Calculations with r2SCAN, run in VASP, are used to locate the share of In replaced by Pb at which the lattice parameter b of InS (Pnnm) comes to 11.00 Å, with a tolerance of 0.07 Å. Calculations are available at 0, 6.25, 12.5 and 25 % and at no other settings.

The search opens with a run at 0 %, which gives 10.65 Å. Since the first run sat at a limit of the range and undershot, the remaining candidates all lie on one side. Of these, 12.5 % comes next, with a result of 11.18 Å.

A linear estimate from the last two results puts the target near 8.3 %. The closest setting that can be used is 6.25 %, where the result is 10.85 Å. Although the results for the neighbouring settings 6.25 % and 12.5 % enclose the target of 11.00 Å, both remain outside the tolerance. The best of them is 6.25 %, which gives 10.85 Å. By linear interpolation the target would be reached at about 9.1 %.